The aim was to identify which of 9 crystals that contain antimony had a density of 5.847 g/cm³ within 0.080 g/cm³. Candidates were calculated one after the other with SevenNet-0+D3(BJ) in SevenNet.

Each candidate is listed below together with its known mean atomic mass.

| candidate | structure | mean atomic mass (u) |
|---|---|---|
| GaIn6Sb7 | R3 | 115.07 |
| Bi2Sb2Te3Se3 | Cm | 128.12 |
| InSbTeSe2 | R3m | 104.42 |
| BiSbTe2Se | P2_1/m | 132.98 |
| SbAsI6 | R3 | 119.76 |
| Cu2BiSbS4 | P2_1/m | 73.26 |
| NaBeSb | P6_3/mmc | 51.25 |
| Sb4Se5S | Pmn2_1 | 91.40 |
| Bi3SbTe6 | Cm | 151.43 |

Candidates were chosen according to earlier findings for crystals that contain antimony, in which a higher mean atomic mass mostly accompanied a higher density.

We began with BiSbTe2Se, which gave 7.153 g/cm³. To lower the result, we selected InSbTeSe2, whose mean atomic mass of 104.42 u was lower, and obtained 6.351 g/cm³. A straight line through the last two results placed the target at a mean atomic mass of about 86.47 u. Of the remaining candidates, Sb4Se5S came closest, with 91.40 u, and gave 5.895 g/cm³. The search among crystals ended here, as this candidate matched the target within the tolerance.